A crystal with the wanted volume per atom among crystals of two elements

The target was a volume per atom of 12.6 Å³, within 0.4 Å³. The candidates were 12 crystals of two elements. I calculated one at a time, with PBE in VASP 6.6.1.

The mean atomic mass is already known for every candidate. Here it is:

<table>
<tr><th>candidate</th><th>structure</th><th>mean atomic mass (u)</th></tr>
<tr><td>Be3Bi</td><td>P6_3/m</td><td>59.00</td></tr>
<tr><td>PtGe</td><td>zinc blende</td><td>133.86</td></tr>
<tr><td>AlC</td><td>zinc blende</td><td>19.50</td></tr>
<tr><td>Si3P</td><td>P4/mmm</td><td>28.81</td></tr>
<tr><td>MgW7</td><td>P4/mmm</td><td>163.90</td></tr>
<tr><td>TiC3</td><td>I4/mcm</td><td>20.98</td></tr>
<tr><td>Ta2Ag</td><td>P6/mmm</td><td>156.59</td></tr>
<tr><td>SnH2</td><td>P6mm</td><td>40.24</td></tr>
<tr><td>HfSi5</td><td>F-43m</td><td>53.15</td></tr>
<tr><td>TiTe2</td><td>P6_3/mmc</td><td>101.02</td></tr>
<tr><td>Ni2F</td><td>P4/nmm</td><td>45.46</td></tr>
<tr><td>B2N</td><td>P-6m2</td><td>11.88</td></tr>
</table>

Among crystals of two elements, a higher mean atomic mass mostly goes with a larger volume per atom. That guides the choice here.

I started with Be3Bi, which gave 15.2 Å³. The result was above the target. So I went to a lower mean atomic mass and chose Si3P (28.81 u). That gave 14.7 Å³. That is too high, so I picked a crystal with a lower mean atomic mass: AlC, at 19.50 u. It gave 12.6 Å³. That matches 12.6 Å³ within the tolerance. This is the one. It took three runs.